On the biaxial strain in the (0001) plane required for a given minimum direct gap of Sc2AlIn2N5 (R3m)

Calculations with LAK, performed in VASP, are used to determine the biaxial strain in the (0001) plane at which Sc2AlIn2N5 (R3m) attains a minimum direct gap of 2.332 eV, to within 0.008 eV. These calculations start from structures that had already been relaxed with PBEsol. The set of settings at which calculations were possible is limited to -0.8, 0, +0.8 and +1.6 %.

The first calculation, at +1.6 %, gives 2.384 eV. A value that is too high at an extreme setting leaves only one direction open. Accordingly, 0 % was examined next, and it gave 2.282 eV. Drawing a straight line through the two most recent results suggests about +0.78 %. The run is therefore made at +0.8 %, the nearest available setting, and yields 2.335 eV. With this result inside the tolerance, the search is complete after three runs.